Search over biaxial strain in the (010) plane for the target minimum direct gap of Cs4HBr2F (Cmmm)

Runs with PBE in GPAW 26.7.0 determine at which biaxial strain in the (010) plane the minimum direct gap of Cs4HBr2F (Cmmm) equals 3.575 eV, within 0.007 eV. Our setup supports runs at -3.6, -2.4, -1.2 and 0 % only.

At 0 %, the first calculation yields 3.436 eV. The first run uses a setting at the end of the available range and gives a value that is too low. Only settings on one side remain, so the next run uses −2.4 %, which gives 3.527 eV. The last two runs, joined by a straight line, point to roughly −3.7 %. At −3.6 %, the nearest available setting, the result is 3.579 eV. This value falls within the tolerance, and the search concludes.